### Crystals that contain chromium screened for a given degree of spin polarisation near the Fermi level

Among 14 crystals that contain chromium, one with a degree of spin polarisation near the Fermi level of 37.40 % ± 4.00 % is to be found. PBE calculations in SIESTA 5.4.2 are made for one candidate at a time.

Values of volume per atom, known for each candidate from previous calculations, are summarised in the following table.

\begin{tabular}{lrr}
\hline
candidate & structure & volume per atom (Å³) \\
\hline
NbCrN2 & P4/mmm & 10.1 \\
NaCrF3 & Cmcm & 12.7 \\
Rb2CrF6 & Fm-3m & 17.9 \\
MgCrF4 & Cmmm & 12.3 \\
Zr2HfCrN4 & P4mm & 11.5 \\
CrAu4 & I4/m & 17.7 \\
CrSe & wurtzite & 24.9 \\
Sr2CrO4 & I4/mmm & 13.2 \\
TiCrO3 & R-3 & 10.2 \\
CrBrCl & P4/nmm & 22.9 \\
CrMoO6 & P4/mmm & 13.0 \\
Hf2TiCrN4 & P2/m & 10.6 \\
ZrCrN2 & P4/mmm & 11.0 \\
CrFeNi2 & P4mm & 11.1 \\
\hline
\end{tabular}

For crystals that contain chromium, earlier results indicate that the degree of spin polarisation near the Fermi level is mostly higher when the volume per atom is larger. This trend was applied when selecting candidates.

The first candidate is Rb2CrF6, for which 100.00 % is obtained.

The value lies above the target, and a candidate with a smaller volume per atom is taken: ZrCrN2 (11.0 Å³), which gives 35.48 %.

The target of 37.40 % is met within the tolerance, so this crystal is the one that was looked for.